This search covers 13 crystals of the CdI2 type and targets a density of 4.77 g/cm³ within 0.50 g/cm³. The density is calculated for each candidate in turn, with PBE+D3(BJ) in VASP.

Each candidate's mean atomic mass is already available, as shown below.

| candidate | mean atomic mass (u) |
|---|---|
| ZrSe2 | 83.1 |
| FeI2 | 103.2 |
| Mg2C | 20.2 |
| SiO2 | 20.0 |
| PtTe2 | 150.1 |
| RuS2 | 55.1 |
| SiC2 | 17.4 |
| ZrS2 | 51.8 |
| WS2 | 82.7 |
| Ta2N | 125.3 |
| VS2 | 38.4 |
| SnS2 | 60.9 |
| Ta2C | 124.6 |

We are guided by a trend from earlier results for crystals of the CdI2 type: a higher mean atomic mass mostly comes with a higher density. The first result, for ZrS2, is 3.94 g/cm³. The result is below the target. Next is SnS2, with a higher mean atomic mass of 60.9 u, giving 4.48 g/cm³. SnS2 yields 4.48 g/cm³, close enough to 4.77 g/cm³. In all, two runs were needed.